### A search for a target work function of ScAg2 (I4/mmm) by adjusting the thickness of a film with (110) faces

Using PBE in the unnamed code, we search for the thickness of a film with (110) faces that gives ScAg2 (I4/mmm) a work function of 4.01 eV, within 0.01 eV. At settings other than 5, 7.6, 10.1 and 12.6 Å, no runs could be done.

We start at 12.6 Å, which gives 4.04 eV.

With the first run at the limit of the range and its value too high, only the settings on the far side were left to try. 10.1 Å came next and gave 4.01 eV. The result lies close enough to 4.01 eV to count as a match, and the search stopped here.